The target is a Fermi velocity of 3.55 ×10⁵ m/s for CrWN2 (P-6m2), to within 0.02 ×10⁵ m/s. Runs with PBEsol in Quantum ESPRESSO at different values of the biaxial strain in the (0001) plane are used to locate it. We were able to run the calculations at -1.5, -1, -0.5 and 0 %, and at no other settings.

A first calculation at 0 % gives a value of 3.38 ×10⁵ m/s.

With the first run at the extreme setting and its value too low, there is no room to move outward. The search proceeds with -0.5 % and obtains 3.50 ×10⁵ m/s.

Since the result is closer but still short of the target, we continue to -1.5 %, which yields 3.65 ×10⁵ m/s.

Drawing a straight line through the two most recent points gives roughly -0.83 % for the target. The closest setting we can use is -1 %, and it yields 3.58 ×10⁵ m/s.

No available setting meets the tolerance. The neighbouring settings -1 % and -0.5 % give results on either side of the target of 3.55 ×10⁵ m/s, but neither is close enough. The closer of the two is -1 %, at 3.58 ×10⁵ m/s. A straight line between the two results reaches the target at about -0.81 %.